The question addressed is at which strain along [001] under uniaxial stress the volume per atom of Mo3P (I-42m) reaches 14.508 Å³, within 0.005 Å³. This is answered by PET-OMat-S calculations in UPET 0.3.1. Only the settings -2.25, -1.5, -0.75 and 0 % are available for the runs.

A first run was made at 0 %, giving 14.614 Å³. With the value so far being too high, the search is moved towards -1.5 %, because stretching a crystal usually gives it more volume. This run gives 14.545 Å³.

A linear estimate from the last two runs places the target near -2.30 %. The closest available setting is -2.25 %, where 14.510 Å³ was obtained. As the target is reached within the tolerance, the search is stopped. Three runs were made in all.